The aim is the pressure giving SrZn2Ge2 (I4/mmm) a density of 5.854 g/cm³, within 0.007 g/cm³, found by PBE calculations in GPAW. Results are available solely for 0, 0.5, 1 and 1.5 GPa.

Initially, at 0 GPa, the value is 5.755 g/cm³. With the current value too low, the search moves to 0.5 GPa, because pressure raises the density. This setting gives 5.806 g/cm³. A linear estimate places the target at about 0.97 GPa. The run at the nearest setting, 1 GPa, yields 5.855 g/cm³. This meets the target within the tolerance and concludes the search.

The runs described above are listed below in the order performed.

```
pressure (GPa)  density (g/cm³)
0                         5.755
0.5                       5.806
1                         5.855
```